**A wanted uniaxial stress for BaTiO3 (R3m) by adjusting the strain along [0001] under uniaxial stress**

The question is which strain along [0001] under uniaxial stress gives BaTiO3 (R3m) a uniaxial stress of 6.1 GPa, with a tolerance of 0.7 GPa. PBEsol calculations in Quantum ESPRESSO settle it. Runs are restricted to -3, -1.5, +1.5 and +3 %, and the search is confined to these settings.

The search begins at +1.5 %, with a result of 3.4 GPa. It is known that more stretching needs more tensile stress. Because the current value is too low, the next run used +3 % and obtained 6.2 GPa. Since the result is within the tolerance, the search ends. Exactly 6.1 GPa would fall near +2.95 %, interpolated from the runs.